To establish the strain along [110] under uniaxial stress that gives Sr2TiSnO6 (Fm-3m) a minimum direct gap of 3.08 eV (tolerance 0.01 eV), a series of PBE calculations was performed with SIESTA 5.4.2. Structural relaxation had been performed separately, using PBEsol, before the properties were calculated. Runs are available at 0, +1, +2 and +3 % and at no other settings.

We began at +1 %, which yielded 3.13 eV. With the value too high and only one run available, the direction was uncertain, so a second calculation was carried out at +3 %. It gave 3.03 eV. From a linear estimate through the last two runs, the target should be reached at roughly +2.0 %. At +2 %, the closest accessible setting, the value was 3.08 eV. With this value inside the tolerance, the search was concluded.